Target: a band gap of 0.982 eV for ZnTe (zinc blende), within 0.008 eV. The setting to vary is the shear strain between [001] and [110]. All runs use PBEsol in Elk. The crystal structures were relaxed beforehand with r2SCAN. Only 0, +1.5, +3 and +4.5 % can be used. Other settings are not available for runs.

The first run is at 0 %. It gives 1.127 eV. Run one sat at the edge of the available settings. It came out too high. The remaining candidates all lie on one side. Next is +1.5 %. Its value is 1.079 eV. The last two runs define a straight line. It meets the target near +4.5 %. The run is made at +4.5 %, the nearest setting, and gives 0.977 eV. The result meets the target of 0.982 eV within the tolerance. The search stops after three runs.